Target: a volume per atom of 20.90 Å³ for CeAg2As2 (P-3m1), within 0.02 Å³, reached by adjusting the biaxial strain in the (10-10) plane. Each run is a PET-OMat-S+D3(BJ) calculation in UPET 0.3.1. No settings other than -1.5, -1, -0.5 and 0 % are available for runs.

The first run is made at 0 %. Result: 21.28 Å³. The value so far is too high. Since stretching a crystal usually gives it more volume, −0.5 % was run next. It gave 21.15 Å³. The last two runs, joined by a straight line, point to about −1.46 %. At −1.5 %, the nearest available, 20.89 Å³ is obtained. This is close enough to the target. The search was completed in three runs.